Among 8 crystals that contain cadmium, I searched for one whose band gap is 0.8 eV to within 0.1 eV. Each candidate was calculated separately with PBE in VASP. The table below gives the mean nearest-neighbour distance of each candidate, taken from earlier calculations.

```
candidate      structure  mean nearest-neighbour distance (Å)
CsK3Cd2Hg2Sb4         Pm                               3.1665
Cd3TeSe2           P-3m1                               2.9070
CdHg2             P6/mmm                               3.1175
TlCdAg2             Pmm2                               3.0063
MgCd3O4               Cm                               2.1095
Al2CdSe4          spinel                               2.6029
RbCd3HgAs3          Pmm2                               2.8936
Al2CdTe4          spinel                               2.8323
```

Earlier results for crystals that contain cadmium show that those with a larger mean nearest-neighbour distance mostly have a smaller band gap. I use this to guide the choice.

Starting candidate: TlCdAg2, result 0.0 eV.

The result is below the target. Next came Al2CdSe4, with a smaller mean nearest-neighbour distance of 2.6029 Å, which gave 1.2 eV.

A straight line through the last two results puts the target at a mean nearest-neighbour distance of about 2.7374 Å. Of the remaining candidates, Al2CdTe4 comes nearest (2.8323 Å), and it gave 0.6 eV.

The search closes without a match. Judging by the guiding rule and what I have computed so far, the mean nearest-neighbour distance of the wanted crystal should be between 2.6029 Å and 2.8323 Å. Among the candidates I have not yet tried, none lies in this window. The nearest value I obtained was Al2CdTe4's, at 0.6 eV.